Among 15 cobalt-doped crystals, we look for one whose change in volume per atom comes to 0.567 %, with a tolerance of 0.070 %. We compute the change in volume per atom candidate by candidate, using HSE06 in the unnamed plane-wave code.

From earlier calculations, I already know the distance to the site's neighbours of every candidate:

| candidate | crystal structure | defect | mean distance to neighbours (Å) |
|---|---|---|---|
| Ni2Si3 | P6_3/mmc | Co-doped, cell of 30 atoms | 2.3136 |
| LaAlO3 | R-3c | Co-doped, cell of 40 atoms | 1.9647 |
| CuAu | P4/mmm | Co-doped, cell of 32 atoms | 2.7704 |
| ZnS | R3m | Co-doped, cell of 30 atoms | 2.3348 |
| In3Pd2 | P-3m1 | Co-doped, cell of 30 atoms | 2.8259 |
| LiO | P6_3/mmc | Co-doped, cell of 72 atoms | 2.1686 |
| NbAlRu2 | Heusler | Co-doped, cell of 32 atoms | 2.6332 |
| GaInTe2 | I4/mcm | Co-doped, cell of 32 atoms | 2.6642 |
| SiC | P3m1 | Co-doped, cell of 40 atoms | 1.9536 |
| MnRu2Sb | Heusler | Co-doped, cell of 32 atoms | 2.6678 |
| Mn2Al | I4/mmm | Co-doped, cell of 27 atoms | 2.4187 |
| SiN2 | Pa-3 | Co-doped, cell of 48 atoms | 1.9117 |
| AlCuO2 | P6_3/mmc | Co-doped, cell of 32 atoms | 1.9157 |
| Ni2Ge | P6_3/mmc | Co-doped, cell of 36 atoms | 2.5930 |
| Ir3W | P6_3/mmc | Co-doped, cell of 24 atoms | 2.6876 |

To choose the next candidate, I rely on earlier results for cobalt-doped crystals: those with a larger distance to the site's neighbours mostly have a smaller change in volume per atom. We start with Co-doped Ni2Ge, whose change in volume per atom comes out at −0.185 %. The value falls short of the target. We therefore try Co-doped ZnS, which has a smaller distance to the site's neighbours of 2.3348 Å, and obtain −0.133 %. With the result below the target, we turn to a smaller distance to the site's neighbours. The candidate Co-doped LiO has a distance to the site's neighbours of 2.1686 Å and gives 0.532 %. Co-doped LiO meets the target with 0.532 %, after three runs.